# Finding the pressure that sets the lattice parameter c of Cd (hcp)

The question is at which pressure the lattice parameter c of Cd (hcp) reaches 5.4924 Å, within 0.0080 Å. Calculations with PBEsol in Quantum ESPRESSO 7.5 answer it. Runs are available only at 0, 1, 2 and 3 GPa.

Starting at 2 GPa, the calculation gives 5.5513 Å. The last result was too high. The next setting was chosen on the side indicated by a known effect. That effect is that pressure usually shortens the lattice parameters. With 3 GPa, the value is 5.4937 Å. This value lies close enough to the target of 5.4924 Å. The search is complete.